Finding a target transverse strain for Si (diamond) by varying the strain along [111] under uniaxial stress

At which strain along [111] under uniaxial stress does the transverse strain of Si (diamond) reach -0.26 %, within 0.03 %? We answer this with calculations using PBE+D2 in ABINIT 10.8.3. Runs are available at -1.6, -0.8, +0.8 and +1.6 % and at no other settings.

A first calculation at +0.8 % yields -0.14 %.

It helps to recall that a crystal that is stretched in one direction usually shrinks across it. With the value too high, this points us toward +1.6 %, which gives -0.28 %. We are now close enough to the target of -0.26 %, and the search is complete after two runs.